Here we search for the biaxial strain in its plane that gives NiPd5Br2 (single layer) a film height of 7.21 Å, within 0.02 Å, using MACE-MPA-0 in MACE 0.3.16. Only the settings -1.5, -0.75, 0, +0.75 and +1.5 % are available for runs.

A first run at +0.75 % gives 7.07 Å. This is below the target, but one point does not give a direction. A second run at -0.75 % gives 7.24 Å.

Between -0.75 % and +0.75 % the result crosses the target. At 0 %, inside that range, it is 7.16 Å. The target of 7.21 Å lies between the results for -0.75 % and 0 %, yet both miss the tolerance. We therefore report -0.75 %, the closer one, with 7.24 Å. Drawing a line between the two results, we would reach the target near -0.47 %.

Here are all the runs from this text, in the order they were carried out.

| strain (%) | height (Å) |
|---|---|
| 0.75 | 7.07 |
| -0.75 | 7.24 |
| 0 | 7.16 |